Locating the biaxial strain in the (001) plane at which Ge2Sb2Te3Se2 (Cm) attains a given in-plane stress

Using GPAW with PBEsol, we determine the biaxial strain in the (001) plane at which the in-plane stress of Ge2Sb2Te3Se2 (Cm) comes to -3.080 GPa, allowing a tolerance of 0.300 GPa. Runs are limited to -2.4, -1.2, +1.2 and +2.4 %, and no intermediate settings are available.

The initial calculation at +2.4 % yields 2.189 GPa. So far the value is too high. It is known that more stretching needs more tensile stress. The search therefore moves to -1.2 %, which gives -1.368 GPa.

A linear estimate from the last two results places the target near -2.9 %. We therefore run at -2.4 %, the closest available setting, and obtain -2.930 GPa. The result is within the tolerance of the target value, so no further runs are needed.